# CdMoTeO6 (P-42_1m): setting the density by changing the biaxial strain in the (001) plane

This search looks for the biaxial strain in the (001) plane at which the density of CdMoTeO6 (P-42_1m) comes to 5.84 g/cm³, within 0.01 g/cm³. Each run uses PET-MAD-S 1.6+D3(BJ) in UPET 0.3.1. Only the values -1, 0, +1 and +2 % can be sampled in the calculations.

We start at +1 %. The result is 5.69 g/cm³. The value so far is too low. We know that stretching a crystal usually lowers its density. The next run therefore used 0 %. It gave 5.76 g/cm³. The last two runs, joined by a straight line, point to about -1.1 %. At -1 %, the nearest available setting, the result is 5.84 g/cm³. This meets the target of 5.84 g/cm³ within the tolerance. The search ends.